A search was made for the biaxial strain in the (001) plane that brought the volume per atom of Li2GaRh (F-43m) to 13.383 Å³, within 0.020 Å³, using calculations with PBEsol in GPAW 26.7.0. No settings other than -2.4, -1.2, 0, +1.2 and +2.4 % could be used for the runs.

At −1.2 %, the initial calculation yielded 13.021 Å³. The current value was too low, and because stretching a crystal usually gives it more volume, the search turned to the side this implied. At +1.2 % the result was 13.257 Å³. A straight line through the last two results reached the target at about +2.5 %. The nearest available setting was +2.4 %, which gave 13.385 Å³. As this was within the tolerance, the search stopped at that point.